The aim is to find the biaxial strain in the (10-10) plane at which the Poisson's ratio of SiGe (P-6m2) reaches 0.2655, within 0.0030. This is determined with PBEsol calculations in Quantum ESPRESSO. Runs are available at -3.6, -2.4, -1.2 and 0 % and at no intermediate or further settings.

At 0 %, the first calculation gives 0.2199. The first run used a setting at one end of the available range, and the result was too low. Only settings on one side are therefore left, and -2.4 % was run next. It gave 0.2653. This is within the tolerance, so the search ends after two runs.